Question: at which shear strain between [1-100] and [0001] does PdTe (NiAs type) reach a mean nearest-neighbour distance of 2.7926 Å, to within 0.0010 Å? The answer comes from r2SCAN calculations run in the unnamed code. Keep in mind that results exist only at 0, +0.75, +1.5 and +2.25 %.

Starting at 0 %, we get 2.8085 Å. An extreme setting was tried first. The value there is too high. Only one direction is left open. Setting +0.75 % is run next. It yields 2.8005 Å. A straight line through the last two runs reaches the target at about +1.49 %. The nearest available setting is +1.5 %, which gives 2.7927 Å. It is within the tolerance, so the search is done after three runs.